**Finding the biaxial strain in the (001) plane at which Sc2Si2O7 (C2/m) has the desired density**

The aim is to find the biaxial strain in the (001) plane at which the density of Sc2Si2O7 (C2/m) comes to 3.37 g/cm³, within 0.01 g/cm³. Calculations with SevenNet-l3i5 in SevenNet are used for this. The available settings are limited to -3, -2, -1 and 0 %, and no runs can be made at other values.

The initial run at 0 % gives a value of 3.29 g/cm³. The value obtained is too low. Physically, stretching a crystal usually lowers its density. The search accordingly proceeds to -1 %, with a result of 3.33 g/cm³. The last two runs, joined by a straight line, point to about -2.0 %. At -2 %, the nearest setting available, the result is 3.36 g/cm³. This is within the tolerance, and the search ends here.